Target: a density of 12.44 g/cm³, within 0.20 g/cm³, among 9 crystals that contain hafnium. Candidates are calculated sequentially with PBE in CP2K. The candidates, with their known values of mean atomic mass, are as follows.

```
candidate         structure  mean atomic mass (u)
HfCr3N4               Pm-3m                  48.8
ZrHf3Se8              P-42m                 104.9
Hf2N2O               I4/mmm                  80.2
ZrHfSe2S2                C2                  82.0
Hf3Sn                 Fm-3m                 163.5
Ba4ZrHfTi2O12        I4/mmm                  55.3
HfSi2O6                C222                  36.7
HfTiO4               Pmn2_1                  48.4
HfNiGe         half-Heusler                 103.3
```

The search draws on a trend seen in earlier results for crystals that contain hafnium, where a higher mean atomic mass mostly comes with a higher density.

The search starts with HfNiGe. Its density comes out at 10.22 g/cm³. Too low. The next choice is ZrHf3Se8, whose mean atomic mass of 104.9 u is higher, and it yields 7.25 g/cm³. Unexpectedly, ZrHf3Se8 moves the result away from the target, indicating that more than the mean atomic mass is at work. Further candidates are therefore calculated. As the value falls short of the target, a crystal with a higher mean atomic mass is chosen next. This is Hf3Sn, at 163.5 u, and the result is 12.40 g/cm³. That matches the target within the tolerance, and the search stops.